To find the biaxial strain in the (001) plane at which InAu2Pd (P4/mmm) has a Fermi velocity of 7.043 ×10⁵ m/s within 0.005 ×10⁵ m/s, runs at several settings are calculated with PBEsol in VASP 6.6.1. Calculations are available only at -3, -2, -1 and 0 %.

At -2 %, the first calculation gives 7.117 ×10⁵ m/s. As the value exceeds the target and the direction is not yet known, the next run is at -1 %. It gives 7.054 ×10⁵ m/s. The direction was right, but the step was too short. A run at 0 %, further along, gives 7.042 ×10⁵ m/s. The result is within the tolerance, and with that the search is complete after three runs. To hit exactly 7.043 ×10⁵ m/s, interpolation between the runs suggests a setting of about -0.08 %.